Among 15 crystals of space group C2/m that contain selenium we look for a crystal whose volume per atom is 22.031 Å³ to within 0.400 Å³. Each candidate is calculated separately with PBEsol, using GPAW 26.7.0.

The search is guided by the mean atomic mass, which is known for all candidates:

<table>
<tr><th>candidate</th><th>mean atomic mass (u)</th></tr>
<tr><td>AlGaSe3</td><td>66.72</td></tr>
<tr><td>MnBi2Se4</td><td>112.68</td></tr>
<tr><td>Ge4Te2SeS</td><td>82.09</td></tr>
<tr><td>Fe3Se4</td><td>69.06</td></tr>
<tr><td>OsSe4</td><td>101.22</td></tr>
<tr><td>NbPt2Te2Se4</td><td>117.13</td></tr>
<tr><td>Mn2SeS</td><td>55.23</td></tr>
<tr><td>VPt2Te2Se4</td><td>112.47</td></tr>
<tr><td>Hf3SiSe8</td><td>99.61</td></tr>
<tr><td>NaTlSb2Se4</td><td>98.35</td></tr>
<tr><td>Cs2SnSe3</td><td>103.57</td></tr>
<tr><td>Cr3Se4</td><td>67.41</td></tr>
<tr><td>PtSn3Se4S4</td><td>82.94</td></tr>
<tr><td>TaPt2Te2Se4</td><td>126.91</td></tr>
<tr><td>Zn4TeSe2S</td><td>72.39</td></tr>
</table>

The choice is guided by a trend seen in earlier results for crystals of space group C2/m that contain selenium: where the mean atomic mass is higher, the volume per atom is mostly larger.

1. We start with NbPt2Te2Se4, which gives 22.978 Å³.
2. A candidate with a lower mean atomic mass should bring the value down. The next one is VPt2Te2Se4, whose mean atomic mass is 112.47 u, and it gives 21.806 Å³.

The search ends here after two runs: this crystal meets the target.